## Finding the biaxial strain in the (10-10) plane that gives PdSb (NiAs type) a target density

This work finds, by PBE calculations with CP2K, the biaxial strain in the (10-10) plane for which the density of PdSb (NiAs type) equals 8.668 g/cm³ to within 0.010 g/cm³. Within this study, simulations are restricted to 0, +1.5, +3 and +4.5 %.

At 0 %, the initial calculation yields 8.750 g/cm³. At this stage the result is too high. It is known that stretching a crystal usually lowers its density. The search therefore moves to +3 %, which yields 8.569 g/cm³. The linear estimate from the last two runs is about +1.4 %. At +1.5 %, nearest to it, the result is 8.662 g/cm³. The result agrees with the target of 8.668 g/cm³ within the tolerance, and the search is complete.